Which pressure gives Co3NiSi8 (Pm-3m) a lattice parameter a of 5.2335 Å? The tolerance is 0.0070 Å. Runs with PBE in VASP 6.6.1 settle this. Runs are available only at the following settings: 0, 4, 8, 12 and 16 GPa.

Starting at 8 GPa gives a value of 5.2954 Å.

It is known that pressure usually shortens the lattice parameters. The value reached so far is too high. The next run therefore uses 16 GPa. Its result is 5.2333 Å.

This value counts as a match for the target of 5.2335 Å. The search ends here.